PET-OMat-S calculations in UPET are used to find, among 12 crystals of three elements, one with a maximum zone-centre phonon frequency without LO shift of 397.2 cm⁻¹. A result within 20.0 cm⁻¹ counts as a match. Candidates are calculated one by one. The bulk moduli of the candidates come from earlier calculations. They are as follows.

```
candidate  structure  bulk modulus (GPa)
V6BiSb         P-6m2                 117
Al10CoW          R-3                 115
ZrV2C3        I4/mmm                 240
NiCuSi2       Pmn2_1                 133
Zn3TeS2         P3m1                  56
HfTa3Si2        Fmm2                 187
FePdB2          Imma                 242
In3As2P         Imm2                  51
GeSn3C2           Pm                  77
NiPdSn8         C222                  49
ScInN2          Pmmn                 177
AlCo2Mo         Cmmm                 200
```

The choice is guided by earlier results for crystals of three elements. In these, a higher bulk modulus mostly comes with a higher maximum zone-centre phonon frequency without LO shift.

First candidate: ScInN2, with a maximum zone-centre phonon frequency without LO shift of 544.5 cm⁻¹.

Too high. Al10CoW is chosen next for its lower bulk modulus of 115 GPa. The result is 405.8 cm⁻¹.

That is close enough to 397.2 cm⁻¹. This crystal is the one looked for.